This section searches 9 crystals of space group I4mm that contain oxygen for a minimum direct gap of 1.5 eV ± 0.1 eV. Calculations use PBE in SIESTA 5.4.2, one candidate at a time.

Earlier calculations give the following volume per atom for each candidate.

| candidate | volume per atom (Å³) |
|---|---|
| LaScPbO4 | 15.21 |
| LaLuMgO4 | 12.96 |
| SrLaScO4 | 14.90 |
| WGeO5 | 16.79 |
| BaLaScO4 | 15.72 |
| TaVO5 | 17.35 |
| LuYMgO4 | 12.13 |
| Ba3ZrHfO7 | 16.31 |
| ZrWO5 | 19.98 |

The choice of the next candidate follows a trend seen in earlier results for crystals of space group I4mm that contain oxygen: a larger volume per atom mostly comes with a smaller minimum direct gap.

First calculated: TaVO5, with a minimum direct gap of 0.2 eV. The result falls short of the target. The next choice, SrLaScO4, has a smaller volume per atom of 14.90 Å³ and gives 3.3 eV. A straight line through the last two results puts the target at a volume per atom of about 16.32 Å³. Of the candidates left, Ba3ZrHfO7 comes nearest, at 16.31 Å³, and it gives 3.3 eV. Too high. Next candidate with a larger volume per atom: WGeO5 (16.79 Å³), result 1.8 eV. The search ended without a match. Based on the results so far and the rule that guided the search, the wanted crystal should have a volume per atom between 16.79 Å³ and 17.35 Å³. None of the untried candidates lies in that range. The closest result was that of WGeO5, at 1.8 eV.